At which biaxial strain in the (001) plane does the volume per atom of NiPd5Ge3 (Amm2) come to 14.30 Å³, to within 0.01 Å³? Calculations with r2SCAN in VASP are used to find out. Runs are limited to -2.4, -1.6, -0.8 and 0 %.

The first run, at -0.8 %, gives 14.47 Å³. Stretching a crystal usually gives it more volume, and the value so far is too high. The next run accordingly uses -2.4 % and yields 14.31 Å³. The deviation from the target is within the tolerance, which ends the search.